For SiO2 (rutile), the biaxial strain in the (100) plane is varied until the strain normal to the plane equals 1.99 % within 0.20 %. Each run uses SevenNet-l3i5 in SevenNet. The settings at which a run can be performed are -2, -1, +1 and +2 %, and no intermediate values are available.

The search starts at +2 %, which gives -1.73 %.
So far the result is too low. It is known that a crystal that is stretched in a plane usually gets thinner across it. The next setting is therefore +1 %, and it yields -0.89 %.
By a linear estimate through the last two points, the target lies at about -2.4 %. The next run uses -2 % and yields 1.90 %.
The value is within the tolerance. The search ends.